The aim is to find, among 13 crystals of space group P2/m that contain copper, one with a shear modulus of 53 GPa, within 1 GPa. Candidates are calculated one at a time with EAM in LAMMPS. Earlier calculations give the mean nearest-neighbour distance for each candidate, as listed below.

```
candidate   mean nearest-neighbour distance (Å)
Co2CuAg                                  2.6248
AlCu5                                    2.5463
Co3Ni4Cu                                 2.4939
CoCuPt2                                  2.6146
CoCuAg2                                  2.7282
Co2CuPt                                  2.5543
CoNiCu2                                  2.5091
Co2Cu                                    2.5048
FeNi2Cu                                  2.5134
Co4NiCu2Pt                               2.5112
NiCu2Au                                  2.6025
NiCu2Ag                                  2.6463
Fe2CoCu                                  2.5258
```

The choice is guided by earlier results for crystals of space group P2/m that contain copper: those with a larger mean nearest-neighbour distance mostly have a lower shear modulus. First, CoNiCu2 is calculated, giving 60 GPa. AlCu5 follows, as its mean nearest-neighbour distance of 2.5463 Å is larger and the last result was too high. The result is 53 GPa. Here the result falls within the tolerance, identifying this crystal as the one looked for.